Search among 11 films with (10-10) faces for a surface energy of 0.77 J/m² within 0.10 J/m², calculating one candidate at a time with PET-MAD-S 1.6 in UPET 0.3.1.

The mean nearest-neighbour distance of each candidate is known from earlier calculations.

```
candidate,crystal structure,film,mean nearest-neighbour distance (Å)
InSb(10-10),wurtzite,12.1 Å,2.80
Zr2CN(10-10),P-3m1,5.6 Å,2.23
HfTiN2(10-10),P-3m1,3.6 Å,2.03
WSiC2(10-10),P6_3mc,5.4 Å,1.84
HfAl2(10-10),P6_3/mmc,9.0 Å,2.72
TaW2(10-10),P-3m1,11.8 Å,2.65
AlCu(10-10),R-3m,5.6 Å,2.48
Ta2V3Si(10-10),P6_3/mmc,4.3 Å,2.43
TaN(10-10),P-62m,15.0 Å,2.03
PtPb(10-10),NiAs type,7.6 Å,2.78
ZrHf5N6(10-10),P-62m,14.2 Å,2.21
```

Among films with (10-10) faces, a larger mean nearest-neighbour distance has mostly gone with a lower surface energy in earlier results. The choice follows this.

Start with TaW2(10-10). Its surface energy is 3.51 J/m². The result is too high, so InSb(10-10) follows, its mean nearest-neighbour distance larger at 2.80 Å. Result 0.40 J/m². By a straight line through the last two points, the target lies near 2.78 Å in mean nearest-neighbour distance. PtPb(10-10) (2.78 Å) is nearest and gives 0.71 J/m². It is within tolerance, so this is the crystal sought.